# The lattice parameter c of KLaO2 (R-3m) as a function of the pressure

We seek the pressure at which KLaO2 (R-3m) has a lattice parameter c of 17.70 Å. A deviation of 0.05 Å is accepted. The lattice parameter c is calculated with AM05, using VASP 6.6.1. The choice of setting is limited. A run can be made at 0, 2.5, 5 and 7.5 GPa only.

The first setting is 0 GPa. It gives 18.68 Å. So far the result is too high. It is known that pressure usually shortens the lattice parameters. The search therefore moves to 2.5 GPa. The value there is 18.31 Å. On a linear estimate, the target lies at about 6.6 GPa. The nearest setting we can use is 7.5 GPa. There the value is 17.70 Å. That value falls within the tolerance, and the search stops here.